The aim is to find the biaxial strain in the (001) plane at which AlNiF5 (Immm) has a band gap of 4.202 eV, to within 0.006 eV. Calculations use PBEsol+U in SIESTA 5.4.2. The available settings are -1.6, -0.8, 0, +0.8 and +1.6 %. No other settings can be run.

A first calculation at -0.8 % yields 4.273 eV. The value is too high, and the direction is not yet known. A run at -1.6 % gives 4.300 eV.

Drawing a straight line through the last two results gives about +1.30 %. At +1.6 %, the nearest setting, the result is 4.185 eV. A straight line through the last two runs reaches the target at about +1.13 %. The nearest available setting is +0.8 %. It gives 4.216 eV. No available setting meets the target. The results for the neighbouring settings +0.8 % and +1.6 % bracket 4.202 eV, but both lie outside the tolerance. +0.8 % comes closest, at 4.216 eV. Between the two, a straight line gives about +1.16 %.